Out of 10 crystals of three elements, I wanted one whose minimum direct gap came to 3.03 eV within 0.20 eV. I ran rSCAN calculations in GPAW, one candidate after another. The structures were not relaxed in these runs, as that had already been done with PBEsol.

Each candidate's mean atomic mass was known in advance and is given here.

| candidate | mean atomic mass (u) |
|---|---|
| Al3InAs4 (P-43m) | 62 |
| HfSi5N8 (F-43m) | 31 |
| MgBe3O4 (Pm) | 14 |
| Zn4Te3S (P-43m) | 85 |
| Ag4SO (P-43m) | 80 |
| ScInN2 (P-4m2) | 47 |
| ScPO4 (I4_1/amd) | 23 |
| Ga3AsN4 (P3m1) | 43 |
| NiSi3P4 (I-42m) | 33 |
| HfTiO4 (I-4m2) | 48 |

Earlier results for crystals of three elements showed that those with a higher mean atomic mass mostly had a smaller minimum direct gap, so I used that to guide the choice.

My first pick was Zn4Te3S, with a result of 1.59 eV. That was too low, so I took a crystal with a lower mean atomic mass next: Al3InAs4, with a mean atomic mass of 62 u. It gave 1.86 eV. Since the value was too low, I went for HfTiO4, with a lower mean atomic mass of 48 u. It came out at 2.94 eV. That was within the tolerance of the target, so this crystal was the one I was looking for.